Finding a crystal with the wanted band gap among crystals of space group P2/c

Using r2SCAN in VASP 6.6.1, we go through 12 crystals of space group P2/c one by one, looking for a band gap of 0.87 eV within 0.20 eV.

From earlier calculations, the mean nearest-neighbour distance is already known for every candidate:

```
candidate	mean nearest-neighbour distance (Å)
VInO4	1.84
NbAlO4	1.89
HfTiO	2.20
TaBi2PO8	1.80
TaBi2AsO8	1.87
Hf2N2O	2.08
SiGeO4	1.78
Sc3AlN4	2.16
AlAgW2O8	1.87
TaGaO4	1.93
TaBi2SbO8	1.95
ZrHfSi4	2.63
```

Earlier results for crystals of space group P2/c show that those with a larger mean nearest-neighbour distance mostly have a smaller band gap, which helps choose where to look next.

The first candidate is TaBi2PO8, and its band gap comes out as 4.33 eV.

The result is too high, so the next mean nearest-neighbour distance should be larger. HfTiO has 2.20 Å. It gives 0.00 eV.

Too low a value calls for a smaller mean nearest-neighbour distance. The candidate Sc3AlN4, with 2.16 Å, is calculated next and gives 0.75 eV.

With that, the crystal we were after is found, after three runs.